Our task is to find the share of Al replaced by Hf that brings the lattice parameter a of AlNi (CsCl type) to 2.945 Å, within 0.002 Å. Each trial is a calculation with BEEF-vdW, run in VASP 6.6.1. The choice is restricted. Runs are possible at 0, 3.12, 6.25 and 12.5 %, and not at values in between.

Our first run is at 6.25 %. It yields 2.922 Å. This falls short of the target. A single run cannot tell us which way to move, so we add a run at 3.12 %. It gives 2.910 Å. Drawing a straight line through the last two results, we expect the target near 12.2 %. We run at 12.5 %, the closest setting available, and obtain 2.945 Å. That is close enough to 2.945 Å, and we can stop here.